### Which of the crystals that contain gallium has the Debye temperature we want

Here we have 13 crystals that contain gallium, and we want the one whose Debye temperature is 397 K, give or take 10 K. The Debye temperature of each candidate gets calculated with r2SCAN in VASP, one after the other.

Earlier calculations have the mean nearest-neighbour distance for all the candidates, listed below.

```
candidate    structure  mean nearest-neighbour distance (Å)
Ga4CoIr3         Im-3m                               2.5992
AlGaRu2        Heusler                               2.5904
GaInAsP           Pmm2                               2.4574
GaInSb2           P3m1                               2.7101
Ga2InAs3          P3m1                               2.4795
Ga2InN3           P3m1                               1.9722
AlGaBi2           P3m1                               2.7580
Al3GaH12          R-3m                               1.7133
Al3GaSbAs2P         Pm                               2.4416
GaAlP2            P3m1                               2.3629
GaBiTeO6          P312                               1.9861
Ga4InAs5           I-4                               2.4725
Al3GaSb2As2         Pm                               2.5262
```

We can lean on earlier results here. For crystals that contain gallium, a larger mean nearest-neighbour distance mostly comes with a lower Debye temperature.

The search opens with Ga2InN3, with a Debye temperature of 509 K.

That is too high, so a crystal with a larger mean nearest-neighbour distance comes next: GaAlP2, with a mean nearest-neighbour distance of 2.3629 Å. It gives 494 K.

The result exceeds the target, and the search turns to a larger mean nearest-neighbour distance. The choice is AlGaRu2, at 2.5904 Å, which yields 487 K.

The value is too high. A crystal with a larger mean nearest-neighbour distance is taken next, AlGaBi2 (2.7580 Å), and gives 202 K.

From a straight line through the last two results, we'd want a mean nearest-neighbour distance around 2.6433 Å. That points to Ga4CoIr3 (2.5992 Å), with a result of 315 K.

Between 2.5904 Å and 2.5992 Å: that's the mean nearest-neighbour distance the wanted crystal should have, judging by the results and the rule we followed. Unfortunately, none of the untried candidates has a mean nearest-neighbour distance in that interval, so there's nothing left to pick. Of the five runs we made, the one that got nearest was for Ga4CoIr3, at 315 K.